Task: find the thickness of a film with (11-20) faces at which the electron affinity of TiSiC2 (P3m1) reached 3.296 eV, within 0.030 eV. Calculations were run with PBE in CP2K 2026.2. We could run the calculations at 4.9, 6.5, 8.1 and 9.7 Å, and at no other settings.

Run 1 was made at 4.9 Å and gave 3.790 eV. The first run had used a setting at one end of the range, and its result was too high. Only settings on one side were left, so 6.5 Å came next. It gave 3.362 eV. The change went toward the target but did not reach it. A run further on, at 8.1 Å, gave 3.289 eV. The result lay within the tolerance, so the search stopped there.